Which of 8 crystals of space group P4/nmm that contain tungsten has a formation energy of 0.339 eV/atom, within 0.030 eV/atom? We calculate the formation energy for one candidate at a time with PBE in GPAW 26.7.0.

Below, the candidates are listed with their known mean atomic mass.

```
candidate,mean atomic mass (u)
WO3,58
AlWN,75
NbCr2WN2,68
Ta4Co2WMo,140
WMoSi4,65
WSiAs,96
MnWAs,105
CuW,124
```

For crystals of space group P4/nmm that contain tungsten, earlier results link a higher mean atomic mass to a higher formation energy in most cases. The choice of candidates follows this rule. For WMoSi4, the first candidate, the calculation gives −0.411 eV/atom. Since the value is below the target, the next choice is MnWAs, whose mean atomic mass is higher at 105 u. The result is 0.160 eV/atom. A straight line through the last two results puts the target at a mean atomic mass of about 118 u. Of those left, CuW comes nearest (124 u), and it gives 0.343 eV/atom. With this result the target of 0.339 eV/atom is met, and the search among the crystals is complete.